Finding the pressure that gives Mn6NiIrN2 (P4/mmm) its target volume per atom

This memo tracks a search: for Mn6NiIrN2 (P4/mmm), what pressure brings the volume per atom to 9.77 Å³ within 0.01 Å³? Each run uses PBEsol in VASP 6.6.1. The choice is restricted to the settings we can actually run, which are 0, 2.5, 5 and 10 GPa.

At 0 GPa, the first result is 10.06 Å³. So far the result is too high. We know that pressure lowers the volume per atom, so that points to 2.5 GPa as the next setting. It gives 9.99 Å³. A linear estimate from the last two points puts the target near 10.4 GPa, so we run the closest setting, 10 GPa, and get 9.77 Å³. That is inside the tolerance, so the search stops here after three runs.